Which of 11 crystals that contain oxygen has a density of 6.27 g/cm³, within 0.20 g/cm³? To find out, the density is calculated for one candidate at a time with PBEsol in the unnamed code. The following table gives the known mean atomic mass of each candidate.

```
candidate  structure  mean atomic mass (u)
MgPb2TeO6      Fm-3m                  66.2
SnO2          P6_422                  50.2
WO3             Cmcm                  58.0
SrO         P6_3/mmc                  51.8
HfO2           P-43m                  70.2
Zn4HO4          P2/m                  36.3
NiAgO2      P6_3/mmc                  49.6
Mg5Cd3O8        R-3m                  36.7
SrHfO3          Imma                  62.8
ZnO        CsCl type                  40.7
SnO2            Pa-3                  50.2
```

Since earlier results for crystals that contain oxygen show that a higher mean atomic mass mostly goes with a higher density, the mean atomic mass of each candidate serves as a guide in choosing which one to try. We start with SnO2 (Pa-3), for which the calculation gives 7.49 g/cm³. Since the value lies above the target, we turn to a crystal with a lower mean atomic mass, namely ZnO with 40.7 u, and obtain 7.30 g/cm³. Because the last value is too high, the next candidate should have a lower mean atomic mass. Zn4HO4, at 36.3 u, is chosen and yields 5.50 g/cm³. A linear estimate from the last two results places the target at a mean atomic mass of roughly 38.2 u. Among those left, Mg5Cd3O8, with 36.7 u, is nearest, and its result is 5.65 g/cm³. At this point the search comes to an end without finding the crystal it was after. Both the guiding rule and the earlier results indicate a mean atomic mass between 36.7 u and 40.7 u, but among the candidates not yet tried there is none whose mean atomic mass lies between these bounds. The closest of the computed values was that of Mg5Cd3O8, namely 5.65 g/cm³.